## Selection of a crystal of prescribed mean nearest-neighbour distance from crystals of space group Fm-3m

For 12 crystals of space group Fm-3m, the mean nearest-neighbour distance is computed candidate by candidate with PET-OMat-S in UPET 0.3.1 until one reaches 2.84 Å within 0.05 Å. The following table lists the known mean atomic mass of each candidate.

\begin{tabular}{lr}
\hline
candidate & mean atomic mass (u) \\
\hline
Li3Zn & 21.55 \\
Au3Pb & 199.53 \\
Ta3Nb & 158.94 \\
Cs2SnCl6 & 66.36 \\
CsTlI3 & 143.60 \\
Li2NbBiO6 & 41.18 \\
Cs3SbBr6 & 99.99 \\
Ga6Mo & 73.47 \\
HfVF6 & 42.93 \\
Ca2TiSiO6 & 25.21 \\
SrCaTi2O6 & 31.94 \\
Cs2NaInCl6 & 61.63 \\
\hline
\end{tabular}

Among crystals of space group Fm-3m, previous calculations indicate that those with a higher mean atomic mass mostly have a larger mean nearest-neighbour distance, which is used to select the next candidate. Initial candidate: Ca2TiSiO6, with 1.98 Å. The result is too low. Next is a crystal with a higher mean atomic mass: CsTlI3, with 143.60 u. It gives 3.40 Å. From a linear fit to the last two results, the target corresponds to a mean atomic mass near 96.91 u. Cs3SbBr6, at 99.99 u, is calculated next: 3.20 Å. This is above the target, so the next candidate has a lower mean atomic mass: Cs2NaInCl6, with a mean atomic mass of 61.63 u. It gives 2.83 Å. This crystal is therefore identified as the one sought, and no further candidates are examined.